The aim here is to find the biaxial strain in the (0001) plane that gives GaInSbP (R3m) a strain normal to the plane of 0.347 %, within 0.080 %. All runs use PBEsol, in VASP. Runs are available only at -1.5, -0.75, +0.75 and +1.5 %.

At +1.5 %, the first run gives -0.753 %. So far the value is too low. It is known that a crystal that is stretched in a plane usually gets thinner across it. The search therefore moves to +0.75 %, which gives -0.383 %. By a linear estimate from the last two runs, the target lies at about -0.73 %. The next run is at -0.75 %, the closest setting. It gives 0.389 %. The result is close enough to the target. The search took three runs.